The aim was to find the share of In replaced by Ga at which the density of InN (wurtzite) reached 6.841 g/cm³, within 0.030 g/cm³. Calculations with PBEsol in VASP 6.6.1 were used. Runs were possible only at 0, 16.7, 50, 83.3 and 100 %.

The search started at 50 %, which gave 6.650 g/cm³. Since the result was too low and the direction was not yet known, a run at 16.7 % was added. It returned 6.838 g/cm³. As this lay within the tolerance, the search stopped here, having used two runs.